The search looks for the biaxial strain in the (11-20) plane that brings the mean nearest-neighbour distance of Zn2TeSe (P3m1) to 2.485 Å within 0.001 Å, using PBEsol calculations in VASP. Calculations can be run at -1.5, -1, -0.5 and 0 % and at no other settings.

Run 1 at 0 %: 2.492 Å. It is known that stretching a crystal usually moves its atoms apart. As the value so far is too high, −1 % is chosen next and yields 2.478 Å. Drawing a straight line through the last two runs puts the target at about −0.50 %. The run at −0.5 %, nearest to it, gives 2.485 Å. With this result inside the tolerance, the search for 2.485 Å is complete.